Tuning the volume per atom of BN (P6_3/mmc) by biaxial strain in the (0001) plane

The aim was to find the biaxial strain in the (0001) plane at which the volume per atom of BN (P6_3/mmc) reached 8.0 Å³, within 0.1 Å³. This was done with r2SCAN+rVV10 calculations in VASP 6.6.1. The calculations were restricted to the settings -4.5, -3, -1.5 and 0 %, and no other values were accessible.

The first run, at 0 %, gave 8.8 Å³.
At this stage the result was too high. It is known that stretching a crystal usually gives it more volume, so the search moved to −1.5 %. There the value was 8.6 Å³.
The change had been in the right direction but too small, so −3 % was tried next and gave 8.3 Å³.
A linear estimate from the last two runs put the target at about −4.5 %, so the next run was made at the nearest available setting, −4.5 %. It gave 8.0 Å³.
With 8.0 Å³ at −4.5 %, the target was met, after four runs.